Finding the pressure that gives FeCoPt (Imm2) a chosen volume per atom

We seek the pressure at which FeCoPt (Imm2) has a volume per atom of 12.23 Å³, to within 0.01 Å³, and we use PBEsol in VASP to find it. Our calculations admit no settings other than 0, 2, 4 and 6 GPa.

We start the search at 0 GPa, which gives 12.43 Å³. So far the value is too high. Given that pressure lowers the volume per atom, the search turns to 4 GPa, where the calculation yields 12.23 Å³. With this value inside the tolerance, the search stops. It takes two runs in all.